In this exercise, the mean nearest-neighbour distance of 14 crystals of space group C2/m is calculated candidate by candidate with PET-OMAD-S in UPET 0.3.1, until one is found at 2.185 Å within 0.030 Å. For all candidates, the mean atomic mass is known in advance. The values are as follows.

| candidate | mean atomic mass (u) |
|---|---|
| AlGa | 48 |
| Sc5Ga2N7 | 33 |
| Ca3Nb4Pb3S16 | 63 |
| CaZnAg | 71 |
| Li6H5F | 5 |
| NbW2Si6 | 70 |
| Pt2RuTe6 | 140 |
| Sc3Ga2InN6 | 39 |
| Ge5Sn2Te7 | 107 |
| TaSb2 | 141 |
| Ge3Sn | 84 |
| Li4AlAgSn2 | 50 |
| WMo3N4 | 66 |
| In4SiO8 | 47 |

The choice is guided by a tendency seen in earlier results for crystals of space group C2/m: a higher mean atomic mass mostly goes with a larger mean nearest-neighbour distance.

The first calculation, for Ge5Sn2Te7, yields a mean nearest-neighbour distance of 2.974 Å. The result exceeds the target. We therefore turn to Li6H5F, whose mean atomic mass is lower at 5 u, and obtain 1.982 Å. From a linear estimate based on the last two results, the target should lie at a mean atomic mass of about 26 u. The nearest candidate left is Sc5Ga2N7 (33 u), which gives 2.178 Å. The value is within the tolerance of the target, and this crystal is the one sought.